Which of the crystals of space group Amm2 has the wanted maximum zone-centre phonon frequency without LO shift

Using MACE-MPA-0 in MACE, we calculate the maximum zone-centre phonon frequency without LO shift of 12 crystals of space group Amm2 one by one until a value of 972 cm⁻¹, within 20 cm⁻¹, is found. Earlier calculations provide the volume per atom of every candidate. These values are collected in the following table.

| candidate | volume per atom (Å³) |
|---|---|
| ZrHf2TaO8 | 11.226 |
| W2Mo2Si5Ge3 | 14.213 |
| Co5IrW2 | 12.198 |
| Na12In2CuAgO8 | 18.602 |
| CoNiC2 | 7.804 |
| K2TaVO6 | 12.912 |
| InBi3Se2O4 | 18.513 |
| KScTi2O6 | 12.326 |
| CaNb2PbO6 | 13.382 |
| Mg2ZnGeO4 | 13.942 |
| TaRuW | 15.981 |
| WGeO5 | 13.111 |

The search is guided by a trend seen in earlier results for crystals of space group Amm2, namely that those with a larger volume per atom mostly have a lower maximum zone-centre phonon frequency without LO shift. Starting with K2TaVO6, we obtain a maximum zone-centre phonon frequency without LO shift of 795 cm⁻¹. Too low. Following the rule of thumb, we move to a smaller volume per atom and calculate ZrHf2TaO8 (11.226 Å³), which gives 652 cm⁻¹. For ZrHf2TaO8 the value has moved the wrong way, although the volume per atom suggested otherwise. This is a reminder that the volume per atom is only a rough guide, and the search continues. Since the value is too low, we choose CoNiC2, which has a smaller volume per atom of 7.804 Å³. The calculation yields 971 cm⁻¹. This crystal therefore meets the target of 972 cm⁻¹ within the tolerance, and the search ends after three runs.